### HfTi3WC5 (R3m) and the strain along [0001] under uniaxial stress needed for a target volume per atom

To find where the volume per atom of HfTi3WC5 (R3m) comes to 10.472 Å³, within 0.008 Å³, we vary the strain along [0001] under uniaxial stress and calculate each setting with PBEsol in Quantum ESPRESSO 7.5. We can compute the crystal only at 0, +1, +2 and +3 %.

Starting at +2 %, we get 10.525 Å³.

The value so far is too high. Since stretching a crystal usually gives it more volume, the next run moves to 0 %, which gives 10.413 Å³.

Drawing a straight line through the two latest points puts the target near +1.1 %. At +1 %, the nearest setting we can use, the value is 10.469 Å³.

That meets the target of 10.472 Å³ within the tolerance, so no further runs are needed.

Here are all the runs, in the order they were made.

```
strain (%)	volume per atom (Å³)
2	10.525
0	10.413
1	10.469
```